**Tuning the effective electron mass of Si3GeO8 (Immm) by varying the biaxial strain in the (010) plane**

For Si3GeO8 (Immm), which biaxial strain in the (010) plane gives an effective electron mass of 0.367 mₑ, to within 0.004 mₑ? Calculations with optB88-vdW, run in CP2K, will tell us. The geometries come from an earlier relaxation with PBEsol. The set of available settings is limited to -1.5, 0, +1.5 and +3 %.

We start at 0 %, which gives 0.424 mₑ. Since the value is too high and one run cannot indicate the direction, we try -1.5 % next. This gives 0.452 mₑ. A linear estimate from the last two runs puts the target at about +3.1 %. The nearest setting we can use is +3 %, giving 0.368 mₑ. This is within the tolerance, so the search stops here.